This section determines the thickness of a film with (100) faces at which ZrSi (Pnma) attains a mean nearest-neighbour distance of 2.5535 Å, with a tolerance of 0.0010 Å. All runs use r2SCAN in the unnamed code. The settings open to calculation are 3.5, 6.9, 10.4 and 13.9 Å.

The search starts at 13.9 Å, where the value is 2.5796 Å. With the first run at the edge of the range and its value too high, one side of the range is closed. The next run is at 6.9 Å. Its value is 2.5598 Å. The value moved toward the target without reaching it. We therefore go on to 3.5 Å, which yields 2.5536 Å. The result falls within the tolerance around the target. The search is complete after three runs.